The aim is to find the strain along [11-20] under uniaxial stress at which MgCdTe2 (P3m1) attains a density of 4.717 g/cm³ (tolerance 0.005 g/cm³). Calculations with PET-MAD-S 1.6 in UPET 0.3.1 are used to answer this. The admissible settings are limited to -3, -1.5, 0, +1.5 and +3 %.

The first run, at +3 %, gives 4.679 g/cm³.

At this stage the result is too low. It is known that stretching a crystal usually lowers its density. The search therefore moves to +1.5 %, where the value is 4.697 g/cm³.

On a linear estimate from the last two runs, about -0.2 % is required. The run at 0 %, closest to this, gives 4.718 g/cm³.

This meets the target within the tolerance. The search concludes after three runs.